Candidate search for a specified volume per atom among crystals of two elements

This search looked for a crystal among 9 crystals of two elements whose volume per atom was 23.7 Å³ to within 0.3 Å³. Each candidate was calculated separately with PBE in VASP.

Values of mean atomic mass, available in advance for all candidates, are listed here.

| candidate | structure | mean atomic mass (u) |
|---|---|---|
| Sn3H | Cu3Au type | 89.28 |
| RbBi3 | P6/mmm | 178.10 |
| CdF2 | P6_3/mmc | 50.14 |
| Ga7As | P4/mmm | 70.37 |
| MoBr3 | Cu3Au type | 83.92 |
| AlAs3 | Pm-3n | 62.94 |
| Cd3Te | Cu3Au type | 116.21 |
| La3N2 | Immm | 88.95 |
| GaAs2 | P-3m1 | 73.19 |

Among crystals of two elements, a higher mean atomic mass had mostly gone with a larger volume per atom in earlier results, and the choice was guided by this.

The first candidate was Ga7As, with a volume per atom of 19.3 Å³. Being too low, the value called for a crystal with a higher mean atomic mass. Cd3Te, at 116.21 u, was chosen and gave 25.9 Å³. A straight line through the last two results put the target at a mean atomic mass of about 100.93 u. Of the remaining candidates, Sn3H came nearest, with 89.28 u, and it gave 23.1 Å³. Outcome of the search: no match. Following the results and the rule used to choose candidates, the mean atomic mass of the wanted crystal was expected to lie between 89.28 u and 116.21 u. No untried candidate was in that window. The closest value, 23.1 Å³, came from Sn3H.